Among 15 crystals that contain carbon, a crystal with a formation energy of 0.51 eV/atom, within 0.04 eV/atom, is sought. Candidates are calculated one after another with rVV10, using the unnamed plane-wave code.

For each candidate, the mean nearest-neighbour distance has already been calculated. The values are as follows.

| candidate | mean nearest-neighbour distance (Å) |
|---|---|
| As2H2C9S2Cl2 (P-1) | 1.468 |
| Si4GeC3 (R3m) | 1.970 |
| H3C4O (P2_1/c) | 1.157 |
| Si3Ge2SnC6 (P-62m) | 1.860 |
| Si4Ge2PbC3 (P3m1) | 2.124 |
| H5C5SN3 (P-1) | 1.192 |
| Nb3GeSnC3 (P3m1) | 2.203 |
| CO2 (Pa-3) | 1.172 |
| Si3Ge2Sn2C3 (P3m1) | 2.135 |
| Zr3Si4Ge4C3 (R3m) | 2.218 |
| TaC (P3m1) | 2.008 |
| Ag2C2SN2O (Pm) | 1.485 |
| Si4Ge4Pb3C3 (R3m) | 2.271 |
| GeSn4C3 (R3m) | 2.282 |
| SeCO (R3m) | 1.355 |

In earlier results for crystals that contain carbon, the formation energies and mean nearest-neighbour distances mostly rise together: a larger mean nearest-neighbour distance goes with a higher formation energy. The search draws on this.

For SeCO, the first candidate, the result is -0.39 eV/atom. Because the result lies below the target, the choice falls on a crystal with a larger mean nearest-neighbour distance, namely Si4Ge2PbC3 (2.124 Å). The calculated value is 0.16 eV/atom. The result lies below the target. Moving to a larger mean nearest-neighbour distance, the next candidate is Si4Ge4Pb3C3 (2.271 Å), which gives 0.49 eV/atom. This lies within the tolerance, and the crystal is accordingly the one being looked for.